### Searching crystals that contain cobalt for a wanted Debye temperature

I looked for a crystal among 10 crystals that contain cobalt with a Debye temperature of 418 K within 5 K, calculating one candidate at a time with PET-OMat-S in UPET 0.3.1. The candidates and their known mean atomic masses are as follows.

```
candidate	structure	mean atomic mass (u)
AlCo2Pt	Pmmm	85
Ti2Co3PtSi2	Pm	65
MnFe4Co2Ni3	P4mm	57
La2Co2I	P-6m2	105
TiTaNbCo9	P4mm	71
HfCoSi	half-Heusler	89
Co3Ni3Cu2	Pmm2	60
CoNi2Cu2	I4/mmm	61
Al5CoNiPt2Ru	Amm2	74
FeCo2Sn	Heusler	73
```

Earlier results for crystals that contain cobalt point to a rule that holds for most of them: a higher mean atomic mass goes with a lower Debye temperature. The candidates were picked on that basis.

First candidate: MnFe4Co2Ni3, giving 444 K. The value is too high, so a higher mean atomic mass is needed. CoNi2Cu2, at 61 u, gives 415 K. This is the crystal in question. The search is finished after two runs.